Adjusting the biaxial strain in the (001) plane to bring Fe2Co3Pt3 (P-4m2) to a target volume per atom

Search for the biaxial strain in the (001) plane that brings the volume per atom of Fe2Co3Pt3 (P-4m2) to 12.95 Å³, within 0.01 Å³, using CHGNet 0.3.0 calculations in the chgnet package. Calculations are limited to the settings -1.6, -0.8, 0, +0.8 and +1.6 %.

First run at 0 %: 13.01 Å³. The result is too high, and stretching a crystal usually gives it more volume. Moved to -1.6 % accordingly, which gives 12.95 Å³. Inside the tolerance, so search finished. Total: two runs.